We want the biaxial strain in the (001) plane at which Li2Ga2Se3S (Cm) has a volume per atom of 22.203 Å³, give or take 0.030 Å³. To find it we run PBEsol calculations with VASP 6.6.1. What we have to work with is a fixed set of settings, namely -1, 0, +1 and +2 %.

The first run is at 0 %, and it comes out at 21.962 Å³.
The value so far is too low, and since stretching a crystal usually gives it more volume, the next setting to try is +2 %, which gives 22.411 Å³.
From the last two runs, a straight line suggests about +1.1 %. So +1 % is next, being the nearest we have, and it comes out at 22.187 Å³.
That result is within the tolerance, and the search ends.